Mean nearest-neighbour distance of Cu2ZnSnSe4 (I-42m) as a function of biaxial strain in the (001) plane

For Cu2ZnSnSe4 (I-42m), the biaxial strain in the (001) plane is sought at which the mean nearest-neighbour distance equals 2.459 Å to within 0.001 Å. Each run uses PBE in VASP. The available settings are limited to -1.2, 0, +1.2 and +2.4 %.

The search begins at 0 %, with a result of 2.467 Å.

Given that stretching a crystal usually moves its atoms apart and that the present value is too high, the next run uses −1.2 %. Its result is 2.459 Å. The result lies within the tolerance, so the search stops here.